### Finding the pressure at which CrReS6 (P4/m) reaches a set volume per atom

This search finds the pressure that gives CrReS6 (P4/m) a volume per atom of 17.6 Å³, within 0.1 Å³. Each run is a PBEsol calculation in VASP. Only the settings 0, 5, 10 and 20 GPa can be computed.

The first run, at 0 GPa, gives 19.0 Å³.

The value so far is too high. Since pressure lowers the volume per atom, the next run uses 10 GPa, which gives 17.7 Å³. That result meets the target of 17.6 Å³ within the tolerance. The search stops after two runs.